Finding the strain along [100] under uniaxial stress that gives NbRuO4 (Cmmm) a wanted density of states near the Fermi level

At which strain along [100] under uniaxial stress does the density of states near the Fermi level of NbRuO4 (Cmmm) reach 0.533 states/eV per atom, within 0.005 states/eV per atom? We answer this with PBE calculations in the unnamed plane-wave code. Only the settings -0.8, 0, +0.8 and +1.6 % are available for runs.

We start at 0 % and get 0.566 states/eV per atom. We are too high, and a single run says nothing about the direction. So we also run at +0.8 %, which gives 0.536 states/eV per atom. The result is within the tolerance, so no more runs are needed. The search took two runs.